For LaS (rock salt), the density is to be brought to 5.74 g/cm³, within 0.02 g/cm³, by choosing the pressure. Calculations with PET-OMAD-S in UPET at different settings settle the question. Calculations are available only at 0, 2, 4 and 6 GPa, so the answer has to be chosen from among these settings.

A first calculation at 4 GPa yields 6.09 g/cm³. We know that pressure raises the density. With the value so far too high, this tells us to continue with 0 GPa, and that run yields 5.75 g/cm³. This meets the target of 5.74 g/cm³ within the tolerance, which ends the search.